Screening crystals that contain yttrium by their elastic constant C33

The task is to find, among 11 crystals that contain yttrium, a crystal whose elastic constant C33 is 152.04 GPa, allowing a deviation of 10.00 GPa. We calculate the candidates one after another with PET-OMat-S in UPET 0.3.1.

For each candidate, the volume per atom is known from earlier calculations and is shown below.

| candidate | volume per atom (Å³) |
|---|---|
| YGaN2 (R3m) | 15.2 |
| Y2Sc4GaN7 (R3m) | 12.2 |
| TbYGa4 (P6/mmm) | 21.2 |
| YCdPt (I4mm) | 21.5 |
| Y2MnIrPb2 (P-4m2) | 23.8 |
| YAlN2 (R3m) | 14.5 |
| GdYN2 (P4/mmm) | 15.1 |
| YInN2 (P-3m1) | 13.9 |
| YFeNiSi2 (I-4m2) | 14.8 |
| YTi2Si2 (P-3m1) | 20.9 |
| YSc2N3 (P-3m1) | 12.6 |

Among crystals that contain yttrium, a larger volume per atom has mostly gone together with a lower elastic constant C33 in earlier results. This helps us decide which candidate to try next. For the first run we choose YGaN2, and obtain 209.36 GPa. Because this is too high, the next run is for YTi2Si2, a crystal with a larger volume per atom (20.9 Å³). It yields 145.66 GPa. Since the value lies within the tolerance, this is the crystal we set out to find. In total the search required two runs.